The in-plane stress of KLaTi2O6 (P4/mmm) depends on the biaxial strain in the (001) plane. Target: −11.52 GPa, tolerance 1.00 GPa. Each run is an LDA calculation in Quantum ESPRESSO 7.5. Runs are possible at -2.4, -1.2, +1.2 and +2.4 % only.

At +1.2 %, the first calculation gives 4.82 GPa.
The value so far is too high. Since more stretching needs more tensile stress, the next setting is −2.4 %. It gives −11.84 GPa.
The target was −11.52 GPa. This result is within the tolerance, so the search stops.